Which of 10 crystals of space group P4mm that contain oxygen reaches a minimum direct gap of 1.21 eV, within 0.06 eV? We answer this with LDA in Quantum ESPRESSO 7.5, calculating one candidate at a time. The table below shows the mean nearest-neighbour distance of each candidate, as found in earlier calculations.

| candidate | mean nearest-neighbour distance (Å) |
|---|---|
| CsLaO2 | 2.4087 |
| CaSnO2 | 2.1705 |
| MgSnO2 | 2.0250 |
| Na6Cr2BrClO8 | 2.0005 |
| CaTiO3 | 1.9557 |
| Sr2ZrTiO6 | 2.0779 |
| SrTiO3 | 2.0720 |
| SrSnO2 | 2.2427 |
| CsYO2 | 2.3124 |
| BaTiO3 | 2.0836 |

This trend holds for crystals of space group P4mm that contain oxygen in earlier results: as the mean nearest-neighbour distance gets larger, the minimum direct gap mostly gets smaller. It guides which candidate comes next.

First, we calculate MgSnO2 and obtain 1.96 eV. Since the value is too high, we move to a larger mean nearest-neighbour distance and calculate CaSnO2 (2.1705 Å), which yields 1.80 eV. The result exceeds the target. We pick CsYO2, with a larger mean nearest-neighbour distance of 2.3124 Å, and obtain 0.48 eV. A linear estimate through the last two results gives a mean nearest-neighbour distance of about 2.2339 Å for the target. SrSnO2, at 2.2427 Å, comes closest among those left and yields 1.23 eV. The result falls within the tolerance of the target, so this crystal is the one sought, found after four runs.